### Choosing a crystal with a set band gap from a group of crystals of space group Fd-3m

Among 9 crystals of space group Fd-3m, the aim was to find one with a band gap of 3.40 eV, within 0.10 eV. Each candidate was calculated separately with HSEsol in VASP 6.6.1. All crystals had first been relaxed with PBEsol, and these structures were then used for the calculations.

The known mean atomic mass of the candidates is listed in the next table.

```json
[
  {"candidate": "Yb2Ti2O7", "mean atomic mass (u)": 50},
  {"candidate": "SiO2", "mean atomic mass (u)": 20},
  {"candidate": "TiO2", "mean atomic mass (u)": 27},
  {"candidate": "SnO2", "mean atomic mass (u)": 50},
  {"candidate": "GeO2", "mean atomic mass (u)": 35},
  {"candidate": "Ta2Hg2O7", "mean atomic mass (u)": 80},
  {"candidate": "Sc2Sn2O7", "mean atomic mass (u)": 40},
  {"candidate": "Sc2Ti2O7", "mean atomic mass (u)": 27},
  {"candidate": "CO2", "mean atomic mass (u)": 15}
]
```

Since earlier results for crystals of space group Fd-3m mostly paired a higher mean atomic mass with a smaller band gap, this was used to decide which candidate to try.

The first candidate was Sc2Ti2O7, with a calculated band gap of 3.84 eV.

This was too high, so a crystal with a higher mean atomic mass was chosen next: GeO2, whose mean atomic mass was 35 u. It gave 4.89 eV.

Contrary to the rule of thumb, the result for GeO2 was further from the target. So the mean atomic mass was not all that counted, and I carried on with the search. Because the result was too high, the search turned to a higher mean atomic mass. SnO2, with a mean atomic mass of 50 u, gave 3.38 eV.

This was the crystal that was being looked for, so the search ended.